Calculations with PBE in VASP 6.6.1 are used to determine the biaxial strain in the (0001) plane at which the net spin moment per atom of Fe3GeS4O (P-6m2) equals 1.274 μB, within 0.008 μB. The settings at which a calculation may be performed are restricted to -1.2, 0, +1.2 and +2.4 %.

A first run is made at 0 %, and a value of 1.236 μB is obtained. As the result lies too low and one run gives no direction, a second calculation is carried out at +2.4 %. It yields 1.296 μB.

A straight-line estimate from the last two runs gives approximately +1.5 %. The nearest possible setting, +1.2 %, is taken, and a value of 1.276 μB results. The value of 1.276 μB at +1.2 % is close enough to 1.274 μB, so no further runs are required.

All runs described above are listed below in the order in which they were carried out.

| strain (%) | net moment per atom (μB) |
|---|---|
| 0 | 1.236 |
| 2.4 | 1.296 |
| 1.2 | 1.276 |